### Screening crystals of space group Cmcm for a prescribed minimum optical phonon frequency

This search goes through 11 crystals of space group Cmcm to find a minimum optical phonon frequency of 45 cm⁻¹ within 4 cm⁻¹. The calculations use PBEsol in the unnamed plane-wave code, one candidate at a time.

We list the bulk modulus of the candidates in the table below. The values are taken from earlier calculations.

| candidate | bulk modulus (GPa) |
|---|---|
| InCl | 21.6 |
| Ti2AlO5 | 189.9 |
| YMn2GeC | 157.0 |
| Nb3Mo | 205.9 |
| NbV2C | 261.7 |
| BaZnSO | 68.2 |
| ThRbCuS3 | 34.5 |
| FeCo3Ge | 219.6 |
| ThNaCuS3 | 38.2 |
| Ba2SrO3 | 78.5 |
| Rh2W | 318.6 |

We rely on a trend found in earlier results for crystals of space group Cmcm. A higher bulk modulus there mostly comes with a higher minimum optical phonon frequency. This trend informs which candidate to try.

1. Starting with BaZnSO, the result is 70 cm⁻¹.
2. The result is above the target. A lower bulk modulus is chosen next: InCl, with 21.6 GPa, which gives 24 cm⁻¹.
3. Drawing a straight line through the last two results gives a bulk modulus near 42.9 GPa. ThNaCuS3, with a bulk modulus of 38.2 GPa, is the nearest candidate left and yields 44 cm⁻¹.

This value is within the tolerance. The search ends with this crystal, after three runs.